Which pressure brings the basal-plane Drude plasma energy of Ag (P6_3/mmc) to 9.09 eV, within 0.01 eV, was established by successive PBEsol calculations with the unnamed plane-wave code. Calculations are available only at 0, 2.5, 5 and 7.5 GPa, so the search is confined to these settings.

The first calculation, at 2.5 GPa, gives 8.97 eV. To learn how the value responds, a second run at 5 GPa follows the first, too low, result. It gives 9.03 eV. A straight line through the last two results reaches the target at about 7.5 GPa. The nearest available setting is 7.5 GPa, which gives 9.09 eV. That result falls within the tolerance, which brought the search to an end.